## Screening of crystals that contain scandium for a wanted effective hole mass

Calculations with LAK in VASP are made for one candidate at a time, to find which of 12 crystals that contain scandium has an effective hole mass of 0.8 mₑ within 0.1 mₑ. The crystal structures had been relaxed beforehand with PBE. The candidates are listed below together with their minimum direct gap, taken from earlier calculations.

| candidate | minimum direct gap (eV) |
|---|---|
| ScInN2 (R-3m) | 3.1 |
| ScAlGa2O6 (Cm) | 3.6 |
| LuScTa2O8 (I-4) | 4.8 |
| Sc3AlN4 (R-3m) | 2.2 |
| ScAl2InN4 (I-4) | 3.5 |
| YScAl2N4 (Pmm2) | 1.6 |
| Sc4Al2GaN7 (I4mm) | 1.0 |
| ScNbO4 (Cmmm) | 2.7 |
| Sc2Ga2InN5 (R-3m) | 2.1 |
| LaScAl2O6 (P3m1) | 3.8 |
| ScTa2AlO8 (Imm2) | 3.4 |
| ScB3O6 (C2) | 5.2 |

The choice is guided by earlier results for crystals that contain scandium, in which those with a larger minimum direct gap mostly have a larger effective hole mass. For ScB3O6, taken first, the effective hole mass is found to be 2.2 mₑ. Since the target has been exceeded, ScTa2AlO8 is chosen for its smaller minimum direct gap of 3.4 eV, and it gives 2.1 mₑ. As the value is too high, YScAl2N4 is calculated next, its minimum direct gap being smaller at 1.6 eV. The result is 0.4 mₑ. The last two results, joined by a straight line, suggest a minimum direct gap of about 2.0 eV. Among those left, Sc2Ga2InN5 (2.1 eV) is closest, and it gives 0.8 mₑ. This crystal matches the target of 0.8 mₑ, and the search is stopped.